Our aim is a lattice parameter a of 3.4768 Å for YZn (CsCl type), within 0.0050 Å. The setting to vary is the pressure, and each run is a PBE calculation in GPAW. Runs can be done at 0, 2, 4 and 6 GPa, but not at any setting in between or beyond.

The first run, at 0 GPa, gives 3.5732 Å. The current result is too high. Given that pressure usually shortens the lattice parameters, the setting 2 GPa is the sensible next step, and it yields 3.5366 Å. A straight line through the last two runs reaches the target at about 5.3 GPa. The nearest available setting is 6 GPa, which gives 3.4753 Å. That falls close enough to 3.4768 Å, and the search is done.

For reference, here are all the runs in the order they were carried out.

```
pressure (GPa)   a (Å)
0               3.5732
2               3.5366
6               3.4753
```